For ZrMo5N6 (C2/m), the volume per atom is to be brought to 10.254 Å³, within 0.020 Å³, by varying the biaxial strain in the (001) plane. Calculations with PBEsol in VASP 6.6.1 supply the values. The accessible settings are limited to -0.8, 0, +0.8 and +1.6 %.

The search begins at -0.8 %, which gives 10.028 Å³. The value so far is too low. Since stretching a crystal usually gives it more volume, the next setting is +0.8 %. It gives 10.262 Å³. With 10.262 Å³ at +0.8 %, the requirement is satisfied. In total, two runs were made. For exactly 10.254 Å³, interpolation between the runs suggests a setting of about +0.745 %.